Which of 8 crystals that contain niobium has a maximum zone-centre phonon frequency without LO shift of 693 cm⁻¹, within 20 cm⁻¹? To find out, the maximum zone-centre phonon frequency without LO shift is calculated for one candidate at a time with PBEsol in the unnamed plane-wave code.

From earlier calculations, we know the volume per atom of each candidate. The values are collected in the table below.

| candidate | volume per atom (Å³) |
|---|---|
| Nb4CN (P2_1/m) | 13.6 |
| TiNbRu2 (P4/mmm) | 14.8 |
| TiTaNb2 (P4mm) | 17.2 |
| Ta2NbCN2 (P-6m2) | 10.8 |
| NbVCN (Pmm2) | 9.8 |
| Hf2NbVO8 (I-4) | 10.6 |
| NbAlRhMo (P4mm) | 15.2 |
| HfTi2NbN4 (P-6m2) | 10.1 |

The choice of candidates is guided by what earlier results show for crystals that contain niobium, namely that those with a larger volume per atom mostly have a lower maximum zone-centre phonon frequency without LO shift.

The first candidate is TiTaNb2, and its maximum zone-centre phonon frequency without LO shift comes out as 232 cm⁻¹.

Since the value lies below the target, we turn to a crystal with a smaller volume per atom, namely Ta2NbCN2 with 10.8 Å³, and obtain 691 cm⁻¹.

With that, the search is over, since this crystal matches the target within the tolerance after two runs.